Which biaxial strain in the (001) plane gives Cu2O (Pn-3m) an in-plane stress of 0.64 GPa within 0.06 GPa? Calculations with PBEsol in GPAW 26.7.0 answer this. Only -1.5, -0.75, +0.75 and +1.5 % can be used as settings for the runs.

The first run, at +0.75 %, gives 0.30 GPa. The value so far is too low. Since more stretching needs more tensile stress, the next run uses +1.5 %, which gives 0.61 GPa. This is within the tolerance, so the search ends after two runs.